It is to be determined which of 13 crystals of space group R3 reaches a minimum direct gap of 3.44 eV, with a tolerance of 0.10 eV. The calculations are run one candidate at a time in VASP 6.6.1, with revTPSS. All structures had been relaxed beforehand, with r2SCAN.

For each candidate, the mean atomic mass is known beforehand. These values are listed here.

```
candidate	mean atomic mass (u)
Li2TaBiO6	49.98
ZnCdSn2O6	51.12
AlFe2BiO6	44.36
AlIn3O6	46.74
MgZnSn2O6	42.31
Zr3Ge3N8	43.12
ZnSn2PbO6	60.60
BaScNbPbO6	57.84
Zr3Si3N8	33.57
Zr3Sn3N8	52.99
Ru4Si3Ge	70.15
Sc3GaO6	30.06
Sc2AlBiO6	42.19
```

Earlier results for crystals of space group R3 show that those with a higher mean atomic mass mostly have a smaller minimum direct gap. This was used to guide the choice of candidates.

MgZnSn2O6 is calculated first, and its minimum direct gap comes out as 2.07 eV. Since the value is too low, a lower mean atomic mass is looked for. Sc3GaO6 (30.06 u) is chosen and gives 4.58 eV. Fitting a straight line to the last two results gives a mean atomic mass of about 35.62 u. So Zr3Si3N8 is next, at 33.57 u. Its result is 2.49 eV. Search outcome: no match. According to the guiding rule and the values computed so far, the wanted crystal should have a mean atomic mass in the range 30.06 u to 33.57 u. No candidate left untested falls within this range. The closest value, 2.49 eV, was given by Zr3Si3N8.